At which biaxial strain in the (111) plane does the in-plane stress of BaZrO3 (cubic perovskite) reach 6.196 GPa, within 0.600 GPa? Calculations with optB88-vdW in CP2K 2026.2 answer this. For this question the available settings are -2, -1, +1 and +2 %, and the answer must be drawn from among them.

At -1 %, the starting point, the result is -3.141 GPa.

It helps here to recall that more stretching needs more tensile stress. The value obtained so far is too low, so the next run uses +2 %, on the side this indicates, and yields 5.805 GPa. With 5.805 GPa at +2 % the target is met, and the search ends after two runs.